# Tuning the mean nearest-neighbour distance of HfTaSi (Amm2) by strain along [010] under uniaxial stress

Task: find the strain along [010] under uniaxial stress at which the mean nearest-neighbour distance of HfTaSi (Amm2) reaches 2.7665 Å, within 0.0010 Å. Calculations with PBE in VASP 6.6.1 answer this. The available settings are -3, -1.5, 0, +1.5 and +3 %, and nothing in between can be run.

A first calculation at 0 % returns 2.7727 Å.

Because stretching a crystal usually moves its atoms apart, a value that is too high calls for a move toward -1.5 %. There the result is 2.7668 Å. That is within the tolerance of the target, so the search ends.